Target volume per atom for KLiSe (P4/nmm): a search over strain along [100] under uniaxial stress

Question: what strain along [100] under uniaxial stress gives KLiSe (P4/nmm) a volume per atom of 23.95 Å³, within 0.02 Å³? The runs below use PBEsol as implemented in the unnamed code. Runs are available at -0.8, 0, +0.8 and +1.6 % and at no other settings.

Starting at 0 %, I get 23.75 Å³.

The value so far is too low. Since stretching a crystal usually gives it more volume, I moved to +1.6 %, which gives 23.96 Å³. This run, at +1.6 % with 23.96 Å³, meets the target. I stop here after two runs.